## Finding a crystal with a chosen formation energy among crystals of space group P4/mmm

For a set of 11 crystals of space group P4/mmm, the task is to find one with a formation energy of -0.4765 eV/atom, within 0.0800 eV/atom. Candidates are calculated one by one with PBE in VASP 6.6.1.

Values of mean nearest-neighbour distance from earlier calculations are collected for all candidates in the following table.

```json
[
  {"candidate": "Sr2ZrSnO6", "mean nearest-neighbour distance (Å)": 2.23},
  {"candidate": "Al4CuPt", "mean nearest-neighbour distance (Å)": 2.54},
  {"candidate": "Sr2MnOsO6", "mean nearest-neighbour distance (Å)": 2.12},
  {"candidate": "NaCuF2", "mean nearest-neighbour distance (Å)": 2.28},
  {"candidate": "Cs2BrCl", "mean nearest-neighbour distance (Å)": 3.70},
  {"candidate": "CaOsSO2", "mean nearest-neighbour distance (Å)": 2.23},
  {"candidate": "Co2NiRu", "mean nearest-neighbour distance (Å)": 2.54},
  {"candidate": "GaNi3Hg2", "mean nearest-neighbour distance (Å)": 2.62},
  {"candidate": "FeCuPt2", "mean nearest-neighbour distance (Å)": 2.67},
  {"candidate": "NiRuSi2", "mean nearest-neighbour distance (Å)": 2.48},
  {"candidate": "Ti2Al2RhRu3", "mean nearest-neighbour distance (Å)": 2.60}
]
```

The choice was guided by earlier results for crystals of space group P4/mmm, among which those with a larger mean nearest-neighbour distance mostly also have a higher formation energy. The first candidate is Al4CuPt, and its formation energy comes out as -0.3449 eV/atom. Since the value is too high, the next candidate is NiRuSi2, with a smaller mean nearest-neighbour distance of 2.48 Å. Its result is -0.4452 eV/atom. The result matches the target of -0.4765 eV/atom within the tolerance, so this crystal is the one sought.